We seek the biaxial strain in its plane for which the calculated ionisation energy of NbReS4 (single layer) equals 5.62 eV within 0.01 eV. All runs use PBE in VASP 6.6.1. Runs can be carried out at 0, +0.8, +1.6 and +2.4 %, and at no other setting.

The first run, at 0 %, gives 5.71 eV.

An extreme setting was used first, and the value it produced is above the target. Because no setting lies further out, the search proceeds inward to +0.8 %, which gives 5.66 eV.

A linear estimate gives about +1.44 %. The next run uses the nearest available setting, +1.6 %, and yields 5.62 eV.

This is within the tolerance, so the search ends.

All runs described above are collected in the following table in the order of execution.

| strain (%) | ionisation energy (eV) |
|---|---|
| 0 | 5.71 |
| 0.8 | 5.66 |
| 1.6 | 5.62 |